In this section I look among 8 crystals that contain cadmium for one whose minimum direct gap is 1.535 eV, to within 0.050 eV. Each candidate was calculated in turn with SCAN, using VASP. I did not relax the structures with the method used for the properties but beforehand, with r2SCAN. The following table shows the mean atomic mass for each candidate, known in advance.

| candidate | structure | mean atomic mass (u) |
|---|---|---|
| MgCdSi2P4 | I-4 | 40 |
| CdTe | wurtzite | 120 |
| CdSi2SnO6 | C2/c | 38 |
| Cd4HgTe5 | Imm2 | 129 |
| Cd3Te2Se | P3m1 | 112 |
| ZnCdO2 | I4_1/amd | 52 |
| Cd5HgTe6 | Cm | 127 |
| Cd2HgS3 | P3m1 | 87 |

Earlier results for crystals that contain cadmium show that those with a higher mean atomic mass mostly have a smaller minimum direct gap. I use this to guide the choice of the next candidate.

A first calculation, for Cd5HgTe6, gives 0.561 eV. Since the value falls short of the target, the next candidate should have a lower mean atomic mass. I chose Cd2HgS3 (87 u) and obtained 0.623 eV. This is too low, so I turned to a crystal with a lower mean atomic mass: ZnCdO2, whose mean atomic mass is 52 u. It gives 1.641 eV. In all, I made three runs in this search. On the evidence of those runs and of the rule by which candidates were chosen, the crystal I was seeking should have a mean atomic mass between 52 u and 87 u, but no candidate left untried lies in that interval. The closest value among my results was 1.641 eV, obtained for ZnCdO2.